At what strain along [0001] under uniaxial stress does NbB2 (P6/mmm) have a uniaxial stress of 1.51 GPa, within 0.30 GPa? This is determined by calculation, using rev-vdW-DF2 in CP2K. Only the settings -1, -0.5, +0.5 and +1 % are available for calculation.

Starting at +1 %, the value obtained is 3.09 GPa. Because more stretching needs more tensile stress, a value that is too high points towards -0.5 %. That setting is run next and yields -1.74 GPa.

The last two runs, joined by a straight line, point to about +0.51 %. The run at +0.5 %, the nearest available, gives 1.61 GPa. This meets the target of 1.51 GPa within tolerance. The search is complete after three runs.